At what strain along [111] under uniaxial stress is the volume per atom of SrGe2PbO6 (Fm-3m) equal to 11.735 Å³, within 0.010 Å³? We settle this with SevenNet-0 calculations in SevenNet. Calculations can be done at -1.5, -0.75, 0, +0.75 and +1.5 % and at no other settings.

Our first calculation is at 0 %, and it gives 11.680 Å³.

We are too low at the moment. Recall that stretching a crystal usually gives it more volume. Following that, we try +0.75 % next, which gives 11.733 Å³.

This is within the tolerance, and no further runs are needed.